For ZrGe3O8 (P2/m), the share of Ge replaced by Si is sought that yields a density of 4.979 g/cm³, with a tolerance of 0.060 g/cm³. Answers are obtained from MACE-MPA-0 calculations carried out with MACE. Runs could be performed exclusively at 0, 33.3, 66.7 and 100 %, and no intermediate settings were considered.

At 33.3 %, the first result is 5.364 g/cm³. Because the value is too high and one run alone does not reveal which way to proceed, a second calculation at 66.7 % is carried out. It returns 4.992 g/cm³. The result agrees with the target of 4.979 g/cm³ within the tolerance, which concludes the search.